We ask at which thickness of a hydrogen-capped film with (001) faces the electron affinity of Ge (P4_32_12) reaches 3.108 eV, within 0.030 eV, and answer with HSE06 calculations in VASP. All structures here are relaxed beforehand with PBE. The answer has to come from a fixed set of settings, because runs are possible only at 5.4, 7.2, 9 and 10.7 Å.

At 10.7 Å, our first run yields 3.692 eV.

Our first choice is the setting at one end of the range, and the result is too high. Only one side is left to search. We continue with 7.2 Å, which gives 3.472 eV.

We are moving toward the target, but too slowly. A run further on, at 5.4 Å, gives 3.128 eV.

This result meets the target within the tolerance, and the search ends.

The table below lists every run described above, in the order in which we made them.

```
thickness (Å)	electron affinity (eV)
10.7	3.692
7.2	3.472
5.4	3.128
```